For BaClF (P4/nmm), we look for the pressure that gives an effective hole mass of 1.490 mₑ (within 0.006 mₑ). Calculations with PBE in FLEUR MaX-R8.1 will tell us. All structures had already been relaxed with r2SCAN. The calculations here used those structures. We can only run the calculation at a fixed set of settings. These are 0, 0.5, 1 and 2 GPa.

We begin with a run at 0 GPa. It returns 1.552 mₑ. We started at the extreme setting. The value was too high. So we can only move in one direction, and 1 GPa comes next. It gives 1.493 mₑ. The result lies within the tolerance. The search is over after two runs.